Crystals that contain lutetium: looking for a given minimum direct gap

We are looking for a crystal among 10 crystals that contain lutetium whose minimum direct gap is 0.98 eV, give or take 0.10 eV. Each candidate is calculated separately with PBE in Quantum ESPRESSO.

We start from the mean nearest-neighbour distance of each candidate, which earlier calculations provide. The table shows the values.

| candidate | structure | mean nearest-neighbour distance (Å) |
|---|---|---|
| KLuTeS | R3m | 2.946 |
| Lu2InN3 | Immm | 2.340 |
| LuYSc2O6 | P4/mmm | 2.162 |
| Lu2SO2 | P-3m1 | 2.320 |
| LuScSe3 | R-3c | 2.604 |
| LuAlO3 | R3c | 1.943 |
| La2LuScO6 | P4/mmm | 2.218 |
| Lu4ZrSe4O4 | C2/m | 2.346 |
| LuTaO4 | Cmmm | 2.020 |
| LuAlO3 | P6_3/mmc | 1.934 |

We can use a trend from earlier results here. For crystals that contain lutetium, those with a larger mean nearest-neighbour distance mostly have a smaller minimum direct gap.

For LuYSc2O6, the first crystal we try, the result is 2.55 eV. We are above the target. The next crystal, LuScSe3, has a larger mean nearest-neighbour distance (2.604 Å) and gives 1.03 eV. Its value is close enough to 0.98 eV, which makes it the crystal we wanted. The search took two runs.